The question here is at which pressure the lattice parameter a of MoSi2 (I4/mmm) reaches 3.139 Å, within 0.004 Å. Calculations with PET-OMat-S in UPET 0.3.1 are used to answer it. Calculations are available only at the following settings: 0, 4, 8 and 16 GPa.

A first calculation at 0 GPa yields 3.216 Å. With the result too high, we can rely on a simple physical fact: pressure usually shortens the lattice parameters. The setting that this suggests next is 8 GPa, and it gives 3.174 Å. The last two runs, joined by a straight line, suggest about 14.7 GPa. We therefore try 16 GPa, the nearest available setting, which gives 3.139 Å. That is close enough to the target of 3.139 Å, and the search stops.